# Picking a crystal by c-axis phonon-limited resistivity at 300 K from crystals of space group P-62m

I go through 9 crystals of space group P-62m one by one, calculating the c-axis phonon-limited resistivity at 300 K with PBEsol in the unnamed code, until one is within 0.8 μΩ cm of 19.2 μΩ cm.

I collect the Drude plasma energy of each candidate from earlier calculations in the table below.

<table>
<tr><th>candidate</th><th>Drude plasma energy (eV)</th></tr>
<tr><td>AlAu5</td><td>7.440</td></tr>
<tr><td>AlCu5</td><td>7.905</td></tr>
<tr><td>Ta2VN3</td><td>2.939</td></tr>
<tr><td>NiRu2</td><td>4.700</td></tr>
<tr><td>TaN</td><td>3.266</td></tr>
<tr><td>Ta2NbN3</td><td>3.204</td></tr>
<tr><td>Pt5Mo</td><td>3.960</td></tr>
<tr><td>AlAg5</td><td>7.527</td></tr>
<tr><td>CoRu2</td><td>4.610</td></tr>
</table>

In earlier results for crystals of space group P-62m, Drude plasma energies and c-axis phonon-limited resistivities at 300 K mostly move in opposite directions, a higher Drude plasma energy with a lower c-axis phonon-limited resistivity at 300 K. That guides which candidate I try. I start with AlAg5: 3.8 μΩ cm. That is below the target. I move to a lower Drude plasma energy and take AlAu5 (7.440 eV), which gives 7.3 μΩ cm. Too low, so next a crystal with a lower Drude plasma energy: NiRu2, at 4.700 eV. It gives 19.4 μΩ cm. This crystal meets the target of 19.2 μΩ cm, and the search is over.